## Looking through crystals that contain nitrogen for a set value of band gap

We have 13 crystals that contain nitrogen and want the one whose band gap is 2.509 eV, give or take 0.100 eV. Using PBE0@PBE in GPAW 26.7.0, we compute the band gap candidate by candidate. For the structures, we relied on a prior relaxation with PBEsol.

Here are the candidates with their known mean atomic mass:

```
candidate     structure  mean atomic mass (u)
YGa3N4             P3m1                    44
Si3Ge2SnN8           Pm                    33
Si2GeN4              Pm                    26
AlBPN               R3m                    21
Ge3Sn3N8             R3                    49
CsReN2F2           C2/c                    64
MgAl4GeN6            Cm                    24
Ga3P2N               Cc                    48
GaInN2            P-4m2                    53
Zn2SiGeN4            Pc                    36
AgNO3               R3c                    34
Sr3AlN3          P6_3/m                    47
Y3Al2GaIn2N8         Cm                    46
```

For crystals that contain nitrogen, earlier results suggest a simple rule: a higher mean atomic mass mostly means a smaller band gap. We follow it here. First up is MgAl4GeN6, with a band gap of 5.292 eV. Above the target, so we choose Ge3Sn3N8, whose mean atomic mass of 49 u is higher, and obtain 2.495 eV. This is the crystal we were looking for, found after two runs.